Here's a search for the biaxial strain in the (001) plane at which Zr2CuSb3 (P-4m2) has a volume per atom of 21.222 Å³ (tolerance 0.050 Å³). All runs are LDA, done in CP2K. For reference, the setup only allows runs at -1, 0, +1 and +2 %.

First run: −1 %, giving 20.866 Å³.

The value so far is too low. Since stretching a crystal usually gives it more volume, the next setting to try is 0 %, which gave 21.102 Å³.

The value moved towards the target without reaching it, so +1 %, further along, is next. It comes out at 21.345 Å³.

That's where the search stops, with no setting inside the tolerance. The target, 21.222 Å³, lies between what 0 % and +1 % give, and those two are neighbours. 0 % is the closer of the pair at 21.102 Å³, and linear interpolation puts the crossing near +0.5 %.

For reference, this table lists every run from above in the order they were done.

| strain (%) | volume per atom (Å³) |
|---|---|
| −1 | 20.866 |
| 0 | 21.102 |
| 1 | 21.345 |